Step by step: choosing the thickness of a film with (10-10) faces for a wanted minimum direct gap in CdSe (wurtzite)

For CdSe (wurtzite), we looked for the thickness of a film with (10-10) faces at which the minimum direct gap was 2.6 eV, give or take 0.1 eV. We ran HSE06 in VASP at one setting after another. We did not relax the structures in this step. They had already been relaxed with r2SCAN. We could only run calculations at 3.8, 7.6, 11.4 and 15.2 Å, so we limited the search to these settings.

As a starting point we chose 7.6 Å. The result was 2.2 eV. Too low. One run did not tell us the direction, so we made a second one at 15.2 Å and got 1.9 eV.

That step took us away from the target. We went the other way, to 3.8 Å, and got 2.6 eV. Since this was close enough to the target of 2.6 eV, no further runs were needed.